## Finding the biaxial strain in the (001) plane that gives TiC (rock salt) a prescribed density

The question to be answered is at which biaxial strain in the (001) plane the density of TiC (rock salt) reaches 4.783 g/cm³, within 0.010 g/cm³. It is answered by calculations with r2SCAN in the unnamed code. It is assumed that runs are possible at -1.6, -0.8, 0, +0.8 and +1.6 % and at no other settings.

A first run is made at 0 %, and a value of 4.907 g/cm³ is obtained.

The next setting is fixed by the observation that stretching a crystal usually lowers its density. As the present value is too high, the run is made at +1.6 %. It gives 4.790 g/cm³.

Since this lies within the tolerance, no further run is needed.